**Finding the strain along [0001] under uniaxial stress at which ZrCdSeC (P3m1) reaches a target density**

The question is at which strain along [0001] under uniaxial stress the density of ZrCdSeC (P3m1) reaches 5.123 g/cm³, within 0.006 g/cm³. We answer it with SevenNet-l3i5 calculations in SevenNet. Any run has to use one of -2, -1, 0, +1 and +2 %. Settings in between are not available.

We start at 0 % and get 5.136 g/cm³.

The current value is too high, and stretching a crystal usually lowers its density. So the next run uses +2 %. The result is 5.072 g/cm³.

The target lies between the results at 0 % and +2 %, so we try +1 % in between. It gives 5.105 g/cm³.

So the search ends without a match. 0 % and +1 % are adjacent settings that bracket 5.123 g/cm³, but neither is close enough. Of the two, 0 % is closer, giving 5.136 g/cm³. A linear estimate puts the crossing at about +0.4 %.